We have 13 crystals that contain oxygen. We want one whose density is 4.8 g/cm³, give or take 0.2 g/cm³. Candidates are calculated one by one with PBE in CP2K. For each candidate we already have the mean atomic mass:

| candidate | mean atomic mass (u) |
|---|---|
| MgCdO2 (P4/mmm) | 42.18 |
| ZrTi3O8 (P1) | 30.23 |
| SrPt3O4 (Pm-3n) | 92.11 |
| Ba2SrTi3O9 (P4/mmm) | 43.32 |
| Zr2HfPb3O9 (P4/mmm) | 75.10 |
| K2NbSbO6 (Fm-3m) | 38.89 |
| BaSrTi2O6 (Imm2) | 41.67 |
| V2Cd2O7 (C2/m) | 39.88 |
| YNbSi2O8 (I-4) | 30.50 |
| MnZnSO (P3m1) | 42.09 |
| ZnCdSnO4 (Imma) | 51.50 |
| NbWO4 (Pmn2_1) | 56.79 |
| Nb5SbO6 (I4/mmm) | 56.86 |

We use a rule from earlier results for crystals that contain oxygen. A higher mean atomic mass usually comes with a higher density. This guides the choice. Nb5SbO6 comes first. Its density is 7.0 g/cm³. The result is above the target. We move to K2NbSbO6, with a lower mean atomic mass of 38.89 u. Its result is 4.9 g/cm³. That is the crystal we wanted. It took two runs.